The task is to find the thickness of a film with (110) faces at which NbMo (CsCl type) has a density of states near the Fermi level of 0.82 states/eV per atom, within 0.01 states/eV per atom. For this, calculations are made with RPBE in SIESTA. The structures were not relaxed in these calculations. They had already been relaxed with PBE. The choice of settings is limited, since a run can be set up only at 6.8, 9.1, 11.4 and 13.7 Å.

To begin with, a calculation is made at 9.1 Å. It gives 0.86 states/eV per atom. The result is too high, but with only one run it is not known which way the setting should be changed. A second run is therefore made at 13.7 Å, and 0.82 states/eV per atom is obtained. This is within the tolerance, so the search is complete.